Locating a chosen product of resistivity and mean free path among crystals of two elements

Among 13 crystals of two elements, we seek one with a product of resistivity and mean free path of 5.785 ×10⁻¹⁶ Ω m² within 0.300 ×10⁻¹⁶ Ω m². The calculations use PBEsol as implemented in VASP, one candidate at a time. Earlier calculations give the volume per atom of each candidate, as listed below.

| candidate | structure | volume per atom (Å³) |
|---|---|---|
| Ta2B | CdI2 type | 14.3 |
| KPb | P4/mmm | 33.7 |
| Rh3Mo | P-6m2 | 13.9 |
| AlRu | WC type | 13.7 |
| RuOs | P-3m1 | 13.6 |
| ZnPt3 | Cu3Au type | 14.5 |
| Ag2Pb | antifluorite | 23.6 |
| NiMo3 | Cu3Au type | 14.0 |
| TiAl3 | I4/mmm | 15.6 |
| Hf2Hg | I4/mmm | 20.9 |
| LaMg2 | cubic Laves | 27.3 |
| Ti2Al3 | R-3m | 16.3 |
| CoRu3 | Pmm2 | 12.6 |

In earlier results for crystals of two elements, a larger volume per atom usually accompanies a larger product of resistivity and mean free path. Candidates are chosen with this in mind.

The first candidate is LaMg2. Its product of resistivity and mean free path comes out as 15.244 ×10⁻¹⁶ Ω m². The result is too high. We therefore pick a crystal with a smaller volume per atom: CoRu3, at 12.6 Å³. It gives 5.773 ×10⁻¹⁶ Ω m². The target, 5.785 ×10⁻¹⁶ Ω m², is thus met by this crystal. In total the search took two runs.